## Selecting one of the crystals that contain lutetium by its formation energy

We have 16 crystals that contain lutetium. We want one whose formation energy is -1.49 eV/atom, give or take 0.10 eV/atom. The formation energy comes from SevenNet-l3i5 calculations in SevenNet 0.13.0, one crystal after another. The table lists the mean nearest-neighbour distance for each candidate. These values come from earlier calculations.

```
candidate     structure  mean nearest-neighbour distance (Å)
LuScBi2O6          P3m1                                2.266
Lu2YAlN4            R3m                                2.301
KLuSn2O6           Amm2                                2.136
Rb2LuYMg8Sb8       C2/m                                2.949
LuYMgO4            I4mm                                2.023
LaLuGa2O6         I-42m                                2.056
Lu3InN            Pm-3m                                2.537
Lu4Ti3O12           R-3                                2.009
LuMgScGe2          Cmmm                                2.711
Lu2BiN           P4/nmm                                2.454
LaLuIn2O6         I-42m                                2.177
CsRbLu2Se4          P-1                                3.011
Lu2O3              C2/m                                2.145
LuScAl2O6         P-6m2                                2.052
LuYAl2O6         P2_1/c                                1.856
Ba2LuAg3O6       P4/mmm                                2.235
```

Earlier results for crystals that contain lutetium give a useful rule. A larger mean nearest-neighbour distance mostly comes with a higher formation energy. So the mean nearest-neighbour distance guides the choice. We calculate LuScBi2O6 first. It gives -2.26 eV/atom. The result is below the target. Next: a crystal with a larger mean nearest-neighbour distance, namely Lu3InN (2.537 Å). Result: -1.04 eV/atom. A straight line through the last two results reaches the target at a mean nearest-neighbour distance near 2.437 Å. The closest candidate still left is Lu2BiN (2.454 Å), which gives -1.30 eV/atom. A straight line through the last two results puts the target at a mean nearest-neighbour distance of about 2.393 Å. Of the remaining candidates, Lu2YAlN4 comes nearest (2.301 Å). It gives -1.57 eV/atom. So Lu2YAlN4 is the answer. Its value of -1.57 eV/atom meets the target of -1.49 eV/atom.